This section follows a search for the biaxial strain in the (10-10) plane that brings the mean nearest-neighbour distance of Si3Ge (P3m1) to 2.4023 Å, with a tolerance of 0.0020 Å, based on PBE runs in GPAW. Runs are available at -2, -1, 0, +1 and +2 % and at no other settings, which means the setting in question can only be one of these.

A first calculation at 0 % yields 2.3885 Å.

It is known that stretching a crystal usually moves its atoms apart. With the current value too low, this pointed the search toward +1 %, and the run there gave 2.3964 Å.

Drawing a straight line through the two most recent points puts the target at roughly +1.7 %, and the run at +2 %, the nearest available setting, yields 2.4028 Å.

This lies within the tolerance, so the search ends here after three runs.